### Locating a crystal with a given mean nearest-neighbour distance among crystals that contain sodium

We search 17 crystals that contain sodium for a mean nearest-neighbour distance of 3.0706 Å, with a tolerance of 0.0500 Å, calculating one candidate at a time with PBE in GPAW. The following table gives the known mean atomic mass for each candidate.

```
candidate	structure	mean atomic mass (u)
NaPbI3	cubic perovskite	122.2
Cs2NaInF6	Fm-3m	51.8
Na3As	P6_3/mmc	36.0
NaZr2BiO6	C2/m	51.0
Na2Ta2P3Cl3	Amm2	60.7
Na3ZrF8	Cmcm	26.0
NaLiNb2O6	R3	31.2
NaZnGe	P4/nmm	53.7
NaInSO	Pmm2	46.5
NaCuBr2	P4/mmm	61.6
NaSbO3	P4/mbm	38.5
NaInTe2	I4/mcm	98.3
K4NaCl5	C2/m	35.7
NaCoO2	P-3m1	28.5
NaCuH2O2	Pccm	20.1
NaTaO3	P4/mbm	50.4
NaAgPdH4	P4/nmm	34.5
```

To guide the choice, we rely on earlier results for crystals that contain sodium: where the mean atomic mass is higher, the mean nearest-neighbour distance is mostly larger as well.

For NaInSO, the first candidate, the calculated mean nearest-neighbour distance is 2.2723 Å. This is too low, so the next candidate should have a higher mean atomic mass: NaInTe2, with 98.3 u. It gives 3.0268 Å. This is the crystal we were looking for, so the search stops here.